### Screening crystals that contain oxygen for a target bulk modulus

Aim: among 10 crystals that contain oxygen, find one with a bulk modulus of 91.2 GPa, within 3.0 GPa. Candidates are calculated one by one with rigid-ion Morse in LAMMPS. Volume per atom of each candidate, from earlier calculations:

| candidate | structure | volume per atom (Å³) |
|---|---|---|
| TiZn2Ni2SiO8 | Imm2 | 10.017 |
| Mg4SiGeO8 | F-43m | 10.040 |
| MnZn3O4 | Pm-3m | 9.520 |
| SiGe2SnO8 | P2 | 9.823 |
| SrSc2TiO6 | Imm2 | 12.527 |
| ZrMnO3 | R3c | 12.358 |
| MgO | zinc blende | 12.125 |
| ZrSn3O8 | R-3 | 11.233 |
| SnSiO4 | P-3m1 | 22.280 |
| Mg2Co3O5 | Imm2 | 12.056 |

Guide for the search: in crystals that contain oxygen, earlier results pair a larger volume per atom mostly with a lower bulk modulus. The first candidate, MgO, gives 121.4 GPa. A larger volume per atom should lower the result. Candidate ZrMnO3 (12.358 Å³) gives 176.6 GPa. Against the rule of thumb, ZrMnO3 lands further from the target. The volume per atom alone does not decide the result. Since the value is above the target, SnSiO4 follows, with its larger volume per atom of 22.280 Å³. It gives 92.0 GPa. That matches the target within tolerance. The search ends with this crystal.